The maximum atomic spin moment across films that contain rhodium and how to locate a target value

Among 15 films that contain rhodium, we look for a maximum atomic spin moment of 3.878 μB, within 0.100 μB. The maximum atomic spin moment of each candidate is calculated in turn, with PBEsol in the unnamed plane-wave code.

Earlier calculations provide the density of states near the Fermi level for all candidates, listed here.

| candidate | crystal structure | film | DOS within 0.2 eV of the Fermi level (states/eV per atom) |
|---|---|---|---|
| AlFe2Rh(110) | – | 8 Å, Rh at the surface | 1.07 |
| CoPt2Rh(010) | C2/m | 8.1 Å | 1.63 |
| Ti3Mn3Rh3SiGe2(110) | – | 13 Å, Si at the surface | 0.50 |
| CsKRhF6(10-10) | – | 10 Å, Cs at the surface | 0.82 |
| AlCoRh2(100) | – | 8 Å, Al at the surface | 1.12 |
| Co3Rh(311) | Cu3Au type | 5.4 Å | 1.36 |
| VNi3Rh5(100) | – | 8 Å, Ni at the surface | 1.53 |
| MnCoRhSi(110) | – | 8 Å, Rh at the surface | 0.55 |
| Ti2Co3Rh3(111) | – | 8 Å, Rh at the surface | 1.22 |
| Ti3Mn3Rh3Ge2Pb(110) | – | 13 Å, Pb at the surface | 0.60 |
| K2RhF6(10-10) | P-3m1 | 4.9 Å | 0.80 |
| CoRh2Ru(001) | – | 8 Å, Ru at the surface | 1.53 |
| MnRhSb(110) | half-Heusler | 8.5 Å | 0.75 |
| Co2RhRu2(11-20) | R3m | 7.8 Å | 1.49 |
| CoRh(001) | – | 8 Å, Co at the surface | 1.45 |

The search is guided by a trend seen in earlier results for films that contain rhodium, where a higher density of states near the Fermi level mostly goes with a smaller maximum atomic spin moment.

The first candidate is AlFe2Rh(110), and its maximum atomic spin moment comes out as 2.962 μB. We fell short, so next comes MnRhSb(110), whose density of states near the Fermi level of 0.75 states/eV per atom is lower. Its result is 3.862 μB. This crystal is the one we were looking for, since its result lies within the tolerance of the target.